Finding a crystal with a target band gap among crystals that contain mercury

The task is to find a band gap of 0.563 eV, within 0.040 eV, among 13 crystals that contain mercury. Candidates are calculated one at a time using PBE+D3 in SIESTA.

Known values of the formation energy, from earlier calculations, are as follows:

```
candidate	formation energy (eV/atom)
ZnHg2Te3 (Imm2)	-0.21
Cd3HgTeS3 (Cm)	-0.54
Cd5Hg3Te8 (Cm)	-0.27
Mg3HgTeS3 (Cm)	-1.08
ZnHg4Te5 (I-4m2)	-0.13
Hg8Te2Se3S3 (P3m1)	-0.26
Hg5Te4Se (R3m)	-0.18
Hg7Se2S5 (I-4m2)	-0.31
Cu2HgSiSe4 (I-4)	-0.24
MgHgI4 (P-4m2)	-0.98
MgCdHgTe3 (C222)	-0.43
MgHgS2 (R3m)	-0.95
Hg6PbSe7 (R3m)	-0.29
```

In earlier results for crystals that contain mercury, the formation energy and the band gap mostly moved in opposite directions, with a higher formation energy matching a smaller band gap. This informs which candidate comes next.

The first result, for ZnHg2Te3, is 0.000 eV.

Since the value is below the target, we turn to Cd3HgTeS3, with a lower formation energy of -0.54 eV/atom. It returns 0.209 eV.

This is too low, so the next candidate has a lower formation energy: MgHgS2, with -0.95 eV/atom. It gives 0.932 eV.

The search ends without a match. From the results so far and the rule that guided the search, the wanted crystal should have a formation energy between -0.95 eV/atom and -0.54 eV/atom, but none of the untried candidates lies in that range. The closest result was that of Cd3HgTeS3, at 0.209 eV.